Search over biaxial strain in the (001) plane for the minimum direct gap of Y2ScInN4 (I-4m2)

Y2ScInN4 (I-4m2), minimum direct gap. Want 0.782 eV, within 0.005 eV. Will scan biaxial strain in the (001) plane. PW91 calculations in GPAW. Structures were relaxed beforehand with a different method, PBE. Settings are limited to 0, +1.5, +3 and +4.5 %. Other values cannot be run.

First run at 0 %: 0.870 eV. Too high at the first run, which sat at the edge of the settings. So we can only go one way. The next run uses +3 %. Result: 0.821 eV.

A line through the last two points hits the target near +5.4 %. Closest option is +4.5 %. Got 0.779 eV. This is within the tolerance of the target. The search ends.